**Finding a target maximum zone-centre phonon frequency without LO shift among crystals with the cubic perovskite structure**

We calculate the maximum zone-centre phonon frequency without LO shift of 9 crystals with the cubic perovskite structure one after another, with PBEsol in the unnamed plane-wave code, until one lands within 8 cm⁻¹ of 910 cm⁻¹. Earlier calculations give the bulk modulus of each candidate:

| candidate | bulk modulus (GPa) |
|---|---|
| HfSnO3 | 176.8 |
| VAlO3 | 208.2 |
| SrTiO3 | 186.1 |
| RbMgF3 | 71.8 |
| BaTiO3 | 180.3 |
| BaSnO3 | 151.2 |
| CaNiCl3 | 60.5 |
| SrHfO3 | 171.3 |
| KZnF3 | 79.9 |

Earlier results on crystals with the cubic perovskite structure guide the selection. Where the bulk modulus is higher, the maximum zone-centre phonon frequency without LO shift is mostly higher as well.

The search begins with BaTiO3, whose maximum zone-centre phonon frequency without LO shift is 467 cm⁻¹. That is too low, so the next candidate has a higher bulk modulus: VAlO3, at 208.2 GPa. It gives 905 cm⁻¹. The value falls within the tolerance, which makes this the crystal the search looks for.